One candidate at a time, rVV10 calculations in the unnamed code give the maximum zone-centre phonon frequency without LO shift of 10 crystals that contain mercury, until one reaches 3030.74 cm⁻¹ within 100.00 cm⁻¹. Known from earlier work, the volume per atom of each candidate is shown below.

| candidate | structure | volume per atom (Å³) |
|---|---|---|
| HgSe | P3_221 | 27.56 |
| Hg2SeS | R-3m | 23.52 |
| HgPbS2 | P3m1 | 31.25 |
| HgH4C3I2N | P-1 | 17.56 |
| InHgB2C2 | P-3m1 | 13.28 |
| HgH3CSO3 | C2/c | 12.66 |
| HgPbSe2 | P3m1 | 35.31 |
| HgGe2Br6 | P-3m1 | 30.10 |
| HgPb3O4 | P4/mmm | 17.71 |
| Hg2SeS | P4/mmm | 23.55 |

Earlier results for crystals that contain mercury show that those with a larger volume per atom mostly have a lower maximum zone-centre phonon frequency without LO shift. This guides the choice among the candidates.

The calculation for Hg2SeS (R-3m), the first candidate, gives 173.12 cm⁻¹.

The last value is too low. A smaller volume per atom points to InHgB2C2, at 13.28 Å³, which gives 762.81 cm⁻¹.

The result is below the target. We turn to HgH3CSO3, whose volume per atom is smaller at 12.66 Å³, and obtain 3089.46 cm⁻¹.

Its value matches the target of 3030.74 cm⁻¹ within the tolerance, so this is the crystal the search looked for.